### Search of crystals that contain strontium for a given shear modulus

Which of 14 crystals that contain strontium has a shear modulus of 53.1 GPa, within 3.0 GPa? Candidates are calculated one by one with LDA in VASP.

Mean nearest-neighbour distance of the candidates, from earlier calculations:

| candidate | structure | mean nearest-neighbour distance (Å) |
|---|---|---|
| BaSrZr2O6 | Fm-3m | 2.238 |
| SrO | NiAs type | 2.527 |
| SrClF | P4/nmm | 2.628 |
| BaSrO2 | P-6m2 | 2.584 |
| SrCl2 | fluorite | 2.950 |
| SrTi2PbO6 | Fm-3m | 2.099 |
| Sr2TiMnO6 | P4/mmm | 2.039 |
| Sr2ZrPbO6 | P4/mmm | 2.225 |
| BaSrTiSnO6 | F-43m | 2.128 |
| SrCaS2 | R-3m | 2.847 |
| SrSnO3 | cubic perovskite | 2.185 |
| BaSr2Al3Si3H3 | R3 | 2.112 |
| SrHf2PbO6 | Fm-3m | 2.204 |
| SrZr2PbO6 | Fm-3m | 2.225 |

For crystals that contain strontium, a larger mean nearest-neighbour distance has mostly gone with a lower shear modulus in earlier results. That trend steers the selection.

Starting with Sr2TiMnO6, the shear modulus comes out as 126.5 GPa. This is too high, so a crystal with a larger mean nearest-neighbour distance comes next: BaSrO2, whose mean nearest-neighbour distance is 2.584 Å. It gives 41.7 GPa. A straight line through the last two results puts the target at a mean nearest-neighbour distance of about 2.511 Å. Closest remaining: SrO (2.527 Å), giving 52.6 GPa. That matches the target of 53.1 GPa, so this crystal is the answer. Search closed after three runs.